# Step by step: choosing the strain along [001] under uniaxial stress for a wanted mean nearest-neighbour distance in TiSi2 (Fddd)

Here we want to know what strain along [001] under uniaxial stress brings the mean nearest-neighbour distance of TiSi2 (Fddd) to 2.526 Å, within a tolerance of 0.002 Å. Each step is a calculation with PBE using VASP 6.6.1. In this tutorial, the only settings we can run are -3, -2, -1 and 0 %.

As a first run, we take -3 %. This gives 2.495 Å. So far the value is too low. Since stretching a crystal usually moves its atoms apart, the next setting should lie on the side this points to, so we try -2 %. It gives 2.510 Å.

A straight line through the last two runs reaches the target at about -0.9 %. The nearest available setting is -1 %, which gives 2.525 Å. That is within the tolerance of the target, so the search is finished.